Goal: an in-plane stress of -2.307 GPa for W4Se3S5 (Pm), within 0.200 GPa, set by biaxial strain in the (001) plane. All runs are GFN1-xTB calculations in tblite. The available settings are limited to -1, -0.5, +0.5 and +1 %. No other values can be run.

At -0.5 %, the result is -1.133 GPa. The value is too high. Since more stretching needs more tensile stress, the next run uses -1 %, which gives -2.320 GPa.

With this result inside the tolerance, the search ends. It took two runs. Exactly -2.307 GPa corresponds to roughly -0.995 %, by interpolation between the runs.